### The pressure at which HfTi2TaSi4 (Pmmm) reaches a given lattice parameter c

This part of the data set asks at which pressure the lattice parameter c of HfTi2TaSi4 (Pmmm) reaches 7.500 Å, within 0.002 Å. The answer comes from calculations with MACE-MPA-0 in MACE 0.3.16. Within this data set, results can only be looked up at 0, 4, 8, 12 and 16 GPa.

A first run is made at 0 GPa. It gives 7.505 Å. The value so far is too high. Since pressure usually shortens the lattice parameters, the next run uses 8 GPa, which gives 7.479 Å. The results at 0 GPa and 8 GPa enclose the target. The run at 4 GPa, between them, gives 7.500 Å. This meets the target of 7.500 Å within the tolerance. The search took three runs in total.